Worked example: searching crystals of the Cu3Au type for a given net spin moment per atom

The task is to find, among 9 crystals of the Cu3Au type, a crystal whose net spin moment per atom is 1.145 μB within 0.020 μB. Each candidate is computed in turn with optB88-vdW in SIESTA. Earlier calculations give the following values of volume per atom for the candidates.

| candidate | volume per atom (Å³) |
|---|---|
| MnNi3 | 11.10 |
| CrPt3 | 15.06 |
| FeNi3 | 11.09 |
| FePt3 | 15.07 |
| AlCo3 | 11.42 |
| FeCo3 | 11.04 |
| FePd3 | 14.69 |
| CoPt3 | 14.74 |
| MnPt3 | 15.24 |

Among crystals of the Cu3Au type, earlier results show that the net spin moment per atom is mostly smaller where the volume per atom is larger. This rule guides the search.

1. We begin with CoPt3 and obtain 0.695 μB.
2. Too low, then. Next is AlCo3, whose volume per atom of 11.42 Å³ is smaller, and it yields 0.918 μB.
3. To bring the value up, the next candidate has a smaller volume per atom: FeCo3 (11.04 Å³). It returns 1.820 μB.
4. Next, a linear estimate gives a volume per atom of about 11.32 Å³, and MnNi3, with 11.10 Å³, is the closest candidate left. It gives 1.146 μB.

With this crystal the search ends after four runs.